Finding the strain along [1-100] under uniaxial stress that gives Co4Si3Ge (R3) a chosen transverse strain

We want the strain along [1-100] under uniaxial stress at which Co4Si3Ge (R3) has a transverse strain of 0.7 %. A deviation of up to 0.1 % is acceptable. The calculations use GFN1-xTB in tblite. Only the settings -2, -1, +1 and +2 % are open to us.

The search starts at -1 %, which gives 0.4 %. So far the value is too low. We know that a crystal that is stretched in one direction usually shrinks across it. The search therefore moves to -2 %. The result is 0.7 %. That result is close enough to the target of 0.7 %. The search stops here.